This search looks through 9 crystals of space group P4/mmm for a bulk modulus of 34.04 GPa, within 5.00 GPa. I ran PET-MAD-S 1.6 calculations in UPET 0.3.1 for one candidate after another. The table below gives the formation energy of each candidate, taken from earlier calculations.

| candidate | formation energy (eV/atom) |
|---|---|
| TiNbAl6 | -0.45 |
| TiIr2W | -0.59 |
| LaSc2S4Br | -2.16 |
| TiAgRu2 | -0.05 |
| NaAgCl2 | -1.38 |
| VAu3 | -0.01 |
| Cs2NaBiF6 | -2.82 |
| Cs2AgAsBr6 | -1.24 |
| HgPbSe2 | -0.37 |

For crystals of space group P4/mmm, earlier results show that a higher formation energy mostly goes with a higher bulk modulus, and I choose the next candidate on that basis.

My first calculation was for LaSc2S4Br. It gave 54.08 GPa. To bring the value down, I picked Cs2NaBiF6, with a lower formation energy (-2.82 eV/atom), and got 36.19 GPa. This is the crystal the search was meant to find, and no further candidates need checking.